The task was to find the biaxial strain in the (100) plane that brought the band gap of InAgCl4 (C2/m) to 1.510 eV, within 0.004 eV. Calculations were done with LDA in GPAW. The geometries used here came from an earlier relaxation with PBE+D3(BJ). The search was limited to the settings for which runs were possible, namely -1.5, -0.75, 0, +0.75 and +1.5 %.

At 0 %, the first result was 1.556 eV. The value was above the target, and the direction was not yet known, so we tried -1.5 % next. This gave 1.593 eV. A linear estimate from the last two runs put the target near +1.86 %, so we ran at +1.5 %, the closest setting available. It gave 1.509 eV. This was within the tolerance, and the search ended after three runs.